Here is how I looked for the pressure that brings the density of BaZnSe2 (P3m1) to 4.47 g/cm³, within 0.02 g/cm³. All runs used PBE in Quantum ESPRESSO 7.5. Runs are possible at 0, 0.5, 1, 1.5 and 2 GPa and at no setting in between.

Starting at 0 GPa, the calculation gave 4.32 g/cm³.

With the current value too low, and given that pressure raises the density, the sensible next step was 1 GPa. It produced 4.48 g/cm³.

With that, the target of 4.47 g/cm³ is met within the tolerance, and the search is done.

Interpolating between the runs, exactly 4.47 g/cm³ would be reached at about 0.937 GPa.